Among 11 crystals that contain germanium, I looked for one with a minimum direct gap of 3.129 eV to within 0.080 eV. The calculations were done with G0W0@PBE in VASP 6.6.1, one candidate at a time. I should mention that the geometries were relaxed with rev-vdW-DF2 before these calculations were done. The mean atomic mass of each candidate is already known and is listed below.

```
candidate          mean atomic mass (u)
ScGe2BiS5 (P3m1)                   62.2
Ge2SeS (Pmc2_1)                    64.1
GeO (Cmc2_1)                       44.3
Ge4Se3S (Pmm2)                     69.9
Sc2Ge2Se5 (P-3m1)                  70.0
InGe2BiS5 (P3m1)                   69.9
Ge2TeSe (Pmc2_1)                   88.0
TiGeO3 (R-3)                       33.7
Ge2Sn2TeSeS2 (Pm)                  81.7
Y2Ge2O5 (P-3m1)                    44.8
Zn2GeSe3 (P3m1)                    73.4
```

Among crystals that contain germanium, a higher mean atomic mass has mostly gone with a smaller minimum direct gap in earlier results. That helped decide which candidate to try. The first calculation, for Zn2GeSe3, gave 1.805 eV. The result lies below the target. The next candidate was Y2Ge2O5, with a lower mean atomic mass of 44.8 u, and it gave 1.367 eV. Here the rule of thumb failed: Y2Ge2O5 moved the result away from the target. Other things besides the mean atomic mass play a part, and the search went on. Since the result is below the target, I moved to a lower mean atomic mass and took TiGeO3 (33.7 u), which gave 3.117 eV. Since that is close enough to 3.129 eV, this crystal is the one the search was meant to find, and the search ends after three runs.